The task is to pick, from 8 crystals with the Heusler structure, the one whose maximum zone-centre phonon frequency without LO shift is 272.8 cm⁻¹ within 5.0 cm⁻¹. We work through the candidates one by one, using MACE-MPA-0 in MACE 0.3.16.

The table below lists the mean nearest-neighbour distance of each candidate, taken from earlier calculations.

| candidate | mean nearest-neighbour distance (Å) |
|---|---|
| MnBe2Co | 2.30 |
| FeCoPt2 | 2.63 |
| ZrCu2Au | 2.74 |
| CuRu2Sn | 2.69 |
| MnNi2Si | 2.47 |
| CuAg2Sn | 2.86 |
| ZrCu2Ag | 2.75 |
| V2RuMo | 2.63 |

For crystals with the Heusler structure, earlier results suggest that a larger mean nearest-neighbour distance usually goes with a lower maximum zone-centre phonon frequency without LO shift. This helps us decide which candidate to try. We start with V2RuMo. The calculation gives 251.5 cm⁻¹. To bring the value up toward the target, we try MnNi2Si, with a smaller mean nearest-neighbour distance of 2.47 Å. The result is 274.4 cm⁻¹. This lies within the tolerance, so the search ends with this crystal.